At which biaxial strain in the (100) plane does the in-plane stress of Ti2SiGe (C2/m) come to −0.717 GPa, within 0.100 GPa? We answer this with PBEsol calculations in VASP. The available settings are -1, -0.5, +0.5 and +1 %. No others can be used.

A run at +1 % comes first. It returns 1.402 GPa. The value so far is too high. We know that more stretching needs more tensile stress. The next setting is therefore −0.5 %. It gives −0.777 GPa. This matches the target of −0.717 GPa within the tolerance. The search ends after two runs. Between the runs, the value would be exactly −0.717 GPa near −0.459 %.